**Adjustment of pressure to obtain a prescribed lattice parameter a for Al2Ga (I4/mmm)**

The target is a lattice parameter a of 2.82 Å for Al2Ga (I4/mmm), with an accepted deviation of 0.01 Å. The required pressure is found from a series of PBEsol calculations in VASP 6.6.1. Runs are restricted to the settings 0, 2.5, 5 and 7.5 GPa.

The first run is made at 0 GPa and gives 2.89 Å. The next setting is 5 GPa, since the value so far is too high and pressure usually shortens the lattice parameters. The run with 5 GPa returns 2.84 Å. A linear estimate places the target at about 7.0 GPa. Since 7.5 GPa is the nearest setting available, the next run is made there, with a result of 2.82 Å. With this result inside the tolerance, the search is complete after three runs.